Finding the right share of Bi replaced by Sc for a target volume per atom of Bi2SeO2 (I4/mmm)

Using PBEsol in the unnamed code, we search for the share of Bi replaced by Sc that gives Bi2SeO2 (I4/mmm) a volume per atom of 18.3 Å³, within a tolerance of 0.2 Å³. Calculations can be done at 0, 25, 50, 75 and 100 % and at no other settings.

At 50 %, the first result is 16.6 Å³. This lies below the target. To see which way the value moves, we run at 100 % as well and get 14.4 Å³. Drawing a straight line through the last two results, we expect the target at about 11 %. At 0 %, the nearest setting we can use, the result is 18.2 Å³. This lands close enough to 18.3 Å³, and we stop.